For Li3Ag3Sn2 (Pmm2), the biaxial strain in the (001) plane is varied until the in-plane stress comes to -1.1 GPa within 0.2 GPa. Runs use VASP with PBEsol. Runs are possible only at -2, -1, +1 and +2 %.

The search starts at +2 % with a result of 2.0 GPa. It is known that more stretching needs more tensile stress. As the value so far is too high, +1 % is chosen next and yields 1.0 GPa. From a straight line through the last two results, the target lies near -1.1 %. At -1 %, the closest available setting, the result is -1.0 GPa. The tolerance is met, which completes the search after three runs.